# A search among films with (001) faces for a given ionisation energy

We want to find, among 11 films with (001) faces, one whose ionisation energy is 8.425 eV to within 0.090 eV. Each candidate is calculated in turn with HSE06@PBE in GPAW 26.7.0. The crystal structures used here had been relaxed beforehand with PBEsol.

For each candidate, the band gap is known from earlier work, and the table below summarises it.

```
candidate,crystal structure,film,band gap (eV)
ZrHfO4(001),–,"8 Å, O at the surface",5.14
Al2O3(001),C2/m,21.9 Å,4.71
SiO2(001),P4_12_12,7.0 Å,5.50
ZrO2(001),P2_1/c,7.8 Å,5.82
CdBiS2Cl(001),Pnma,12.5 Å,1.89
GaInO3(001),C2/m,11.8 Å,2.15
BaZrS3(001),Pnma,6.9 Å,2.81
SrWO4(001),I4_1/a,11.8 Å,6.25
MgTa2O6(001),P4_2/mnm,4.6 Å,3.66
Li2HIO(001),Pnma,13.0 Å,4.82
ZrSiO4(001),–,"13 Å, O at the surface",6.28
```

For films with (001) faces, earlier results suggest that the band gap and the ionisation energy mostly rise together, so those with a larger band gap tend to have a higher ionisation energy. This guides the choice. A first calculation for ZrHfO4(001) gives an ionisation energy of 7.550 eV. Because the result is too low, we choose ZrSiO4(001) next, whose band gap of 6.28 eV is larger. Its value is 8.725 eV. A straight line through the last two results puts the target at a band gap of about 5.99 eV. Of the remaining candidates, ZrO2(001) comes nearest with 5.82 eV, and it gives 8.368 eV. This crystal therefore fulfils the search, which ends after three runs.